## Matching a required minimum direct gap within a set of crystals of three elements

Which of 11 crystals of three elements reaches a minimum direct gap of 3.4 eV within 0.1 eV? I address this with optB88-vdW calculations in CP2K 2026.2, one candidate after another. Before these calculations, I relaxed the crystal structures with a different method, rev-vdW-DF2. For guidance, the table below gives the known mean atomic mass of each candidate.

| candidate | mean atomic mass (u) |
|---|---|
| Ge2Sb2Te5 (P-3m1) | 114.09 |
| Al3Ga5N8 (Pmm2) | 33.85 |
| PdBrCl (Cc) | 73.92 |
| MgGeO2 (P4mm) | 32.23 |
| WSeS (P6_3mc) | 98.29 |
| Mo2Te3S (Pmc2_1) | 101.13 |
| GeSb4Te7 (P-3m1) | 121.07 |
| MoSeS (P6_3mc) | 68.99 |
| Sc4GeTe7 (P-3m1) | 95.47 |
| AlBN2 (Pmm2) | 16.45 |
| WMo3Te8 (Imm2) | 124.37 |

For crystals of three elements, earlier results indicate that the minimum direct gap is mostly smaller where the mean atomic mass is higher. This guides my choice. The first candidate is PdBrCl, for which I obtain 1.1 eV. With the result below the target, I move to MgGeO2, whose mean atomic mass of 32.23 u is lower. The calculation gives 1.7 eV. The value lies below the target, so I select AlBN2, with a lower mean atomic mass of 16.45 u. I find 3.4 eV. This crystal is the one sought, as its value is close enough to 3.4 eV to meet the tolerance.